# Tuning the in-plane stress of WMo3S8 (Imm2) by varying the biaxial strain in the (010) plane

Using VASP with r2SCAN+D3(BJ), we search for the biaxial strain in the (010) plane at which the in-plane stress of WMo3S8 (Imm2) equals 2.9 GPa within 0.6 GPa. The set of available settings is limited to -2, -1, +1 and +2 %.

A first run at -2 % yields -6.4 GPa.

The value so far is too low. Since more stretching needs more tensile stress, the next setting should be +1 %, which gives 2.9 GPa. As this falls within the tolerance, we stop the search, having made two runs in total.